AlGaIn2P4 (P3m1): reaching a set ionisation energy by adjusting thickness of a film with (11-20) faces

My target is an ionisation energy of 5.532 eV for AlGaIn2P4 (P3m1), with a tolerance of 0.020 eV. I vary the thickness of a film with (11-20) faces and calculate each setting with PBE in the unnamed code. My runs are restricted to 4, 6.1, 8.1 and 10.1 Å.

My first calculation was at 6.1 Å. The result is 5.583 eV. The value is above the target, and with a single point I cannot tell which way to move. I tried 4 Å next and got 5.728 eV. Since the result moved away from the target, I reversed direction to 8.1 Å. There the value is 5.536 eV. This is within the tolerance, so I stopped the search after three runs.